### A screen of crystals of space group R3m for a chosen density of states at the Fermi level

Which of 11 crystals of space group R3m has a density of states at the Fermi level of 0.373 states/eV per atom, within 0.010 states/eV per atom? The density of states at the Fermi level is calculated for one candidate at a time with PBE in GPAW. The following table gives the mean nearest-neighbour distance of the candidates, as obtained in earlier calculations.

```
candidate  mean nearest-neighbour distance (Å)
GeSn2C                                    2.34
Al4SiC2                                   2.14
Sn3C                                      2.39
ZnSiSbP                                   2.44
Si2GeC                                    2.06
InBSbAs                                   2.32
ZnSiAsP                                   2.35
Ge3C                                      2.15
Si3C                                      2.04
ZnSiBiP                                   2.46
GePb2C                                    2.44
```

The choice of candidates is guided by earlier results for crystals of space group R3m: there, a larger mean nearest-neighbour distance mostly comes with a higher density of states at the Fermi level.

1. The first calculation is for ZnSiBiP. Its density of states at the Fermi level comes out as 0.660 states/eV per atom.
2. To bring the value down, the next candidate should have a smaller mean nearest-neighbour distance. The choice is Ge3C, at 2.15 Å, which gives 0.136 states/eV per atom.
3. The last two results, joined by a straight line, meet the target at a mean nearest-neighbour distance of about 2.29 Å. Of the remaining crystals, InBSbAs (2.32 Å) is closest. It gives 0.371 states/eV per atom.

That meets the target of 0.373 states/eV per atom within the tolerance, and the search stops after three runs.